To find the pressure that brings the density of Sc3BN4 (Pm) to 3.604 g/cm³ (tolerance 0.010 g/cm³), we ran a series of PBEsol calculations in GPAW 26.7.0. Only the settings 0, 3, 6 and 9 GPa are accessible in the present set of runs.

At 9 GPa, the initial calculation yields 3.743 g/cm³. At this stage the result was too high. It is known that pressure raises the density, so 6 GPa was chosen next, giving 3.674 g/cm³. The linear estimate from the last two runs is about 3.0 GPa. Choosing the nearest setting, 3 GPa, gives 3.597 g/cm³. This lies within the tolerance, and the search for 3.604 g/cm³ ended after three runs.